# Finding the biaxial strain in the (001) plane that gives HfTiO4 (I-4m2) the wanted maximum zone-centre phonon frequency without LO shift

Question for this entry: at which biaxial strain in the (001) plane does the maximum zone-centre phonon frequency without LO shift of HfTiO4 (I-4m2) come to 677.1 cm⁻¹ (within 3.0 cm⁻¹)? I answer it with PBE runs in CP2K. I can only run the calculations at -2.4, -1.6, -0.8 and 0 %.

Starting at -1.6 %, I get 695.8 cm⁻¹. Above target. One run is not enough to choose a direction, so next is -0.8 %, giving 678.6 cm⁻¹. This is within tolerance, so the search ends after two runs.